**Searching crystals of three elements for a target mean nearest-neighbour distance**

The mean nearest-neighbour distance should be 2.61 Å, within 0.04 Å. Candidates: 13 crystals of three elements, calculated in turn with r2SCAN+rVV10 in VASP. Already available for all candidates is the mean atomic mass:

| candidate | mean atomic mass (u) |
|---|---|
| InCuAu2 (P4/mmm) | 143 |
| CaGa2C2 (P2/m) | 41 |
| W2SiC (R-3m) | 102 |
| InCu7O4 (P2/m) | 52 |
| ZrHfN2 (P4/mmm) | 74 |
| Ru4Si3Sn (R3) | 76 |
| LaTeCl (P6_3mc) | 101 |
| Si3Ge11Sn2 (Pm) | 70 |
| InAgO (P4/mmm) | 80 |
| PtTeSe (P3m1) | 134 |
| HgSnS2 (R3m) | 96 |
| TaWSe4 (P-6m2) | 113 |
| MgGa2O4 (I4/mmm) | 33 |

For crystals of three elements, earlier results link mean atomic mass and mean nearest-neighbour distance: where the mean atomic mass is higher, the mean nearest-neighbour distance is mostly larger as well. This sets the order of the search.

Starting with InCuAu2: 2.84 Å. Too high. PtTeSe, whose mean atomic mass is 134 u, is lower in mean atomic mass and gives 2.61 Å. That is within the tolerance around the target of 2.61 Å, so this crystal is the answer. The search took two runs.